Crystals of 5 elements: screening by Young's modulus

Which of 12 crystals of 5 elements has a Young's modulus of 17 GPa, within 3 GPa? Candidates are calculated one at a time with PET-MAD-S 1.6 in UPET. The table below collects the mean nearest-neighbour distance of each candidate, known from previous calculations.

\begin{tabular}{lrr}
\hline
candidate & structure & mean nearest-neighbour distance (Å) \\
\hline
Cs3RbLi2In2I12 & R3m & 3.158 \\
Ta2SiGe2PbC2 & P2 & 2.159 \\
CdAg2SnSe2S2 & P1 & 2.468 \\
Zn2Cu2SiSn3P8 & C2 & 2.328 \\
Cs4Ca4SbAs2P & I4mm & 3.234 \\
CsRbSI3Br3 & R3m & 2.898 \\
Zn3Sn2PbAs2P4 & I2\_12\_12\_1 & 2.438 \\
Al2GaIn3As4P2 & P1 & 2.457 \\
Mg2ZnHgTe3S & Pmm2 & 2.601 \\
AlGa2In2BAs6 & Cm & 2.363 \\
AlGaInBSb4 & Cm & 2.505 \\
CdCu2SnSe2S2 & C2 & 2.382 \\
\hline
\end{tabular}

For crystals of 5 elements, past results show a larger mean nearest-neighbour distance usually together with a lower Young's modulus. Candidates are picked accordingly. The search starts with Al2GaIn3As4P2, whose Young's modulus comes out at 88 GPa. Too high. Next is Cs3RbLi2In2I12, which has a larger mean nearest-neighbour distance (3.158 Å), giving 17 GPa. Close enough to 17 GPa. This crystal is the one, found after two runs.